### Searching crystals of space group P3m1 that contain sulfur for a target minimum direct gap

Which of 11 crystals of space group P3m1 that contain sulfur has a minimum direct gap of 1.049 eV, within 0.070 eV? I calculate the minimum direct gap with HSE06 in VASP 6.6.1, one candidate at a time. The crystal structures had been relaxed with PBEsol before these calculations. I already have the mean atomic mass for every candidate, as listed here.

\begin{tabular}{lr}
\hline
candidate & mean atomic mass (u) \\
\hline
Zn3Hg3SeS5 & 86.43 \\
BePb2SeS2 & 94.42 \\
MgZn3TeS3 & 55.53 \\
Mg4Te2SeS & 57.93 \\
LuCuS2 & 75.66 \\
Mg5PbS6 & 43.42 \\
ZnHgS2 & 82.52 \\
CdHg2S3 & 101.63 \\
Cd4Te2SeS & 101.98 \\
Cd4TeS3 & 84.18 \\
Zn2Cd4Se3S3 & 76.12 \\
\hline
\end{tabular}

Earlier results for crystals of space group P3m1 that contain sulfur show that those with a higher mean atomic mass mostly have a smaller minimum direct gap. I used this to choose among the candidates. I start with Zn2Cd4Se3S3, whose minimum direct gap comes out at 1.812 eV. Too high, so next comes BePb2SeS2 with a higher mean atomic mass of 94.42 u, giving 1.537 eV. Since the value is above the target, I choose Cd4Te2SeS, whose mean atomic mass is higher at 101.98 u. Its result is 1.048 eV. This crystal meets the target of 1.049 eV, which ends the search.